I ask which of 11 crystals with the cubic perovskite structure that contain fluorine has a lattice parameter a of 4.063 Å, within 0.020 Å, and calculate the lattice parameter a for one candidate at a time with SevenNet-0 in SevenNet.

The mean atomic mass of each candidate is already known and is listed below.

```
candidate,mean atomic mass (u)
LiCdF3,35.27
KNiF3,30.96
RbCdF3,50.97
CsCdF3,60.46
CsPbF3,79.42
NaAgF3,37.57
RbCuF3,41.20
CsNiF3,49.72
KCdF3,41.70
NaNiF3,27.74
KPdF3,40.50
```

Earlier results for crystals with the cubic perovskite structure that contain fluorine show that those with a higher mean atomic mass mostly have a larger lattice parameter a, and I use this to guide the choice.

1. RbCuF3 comes first and gives 4.138 Å.
2. Since the result lies above the target, I choose a candidate with a lower mean atomic mass. It is NaAgF3 (37.57 u), and the result is 4.346 Å.
3. The result for NaAgF3 moved away from the target, against the rule of thumb, so mean atomic mass is not all that counts. I continue the search. To bring the value down I take NaNiF3, whose mean atomic mass of 27.74 u is lower. It yields 3.997 Å.
4. The linear estimate through the last two points is a mean atomic mass of 29.60 u. The nearest candidate still open is KNiF3, with 30.96 u. The result is 4.073 Å.

With this result the crystal matches the target, and I stop.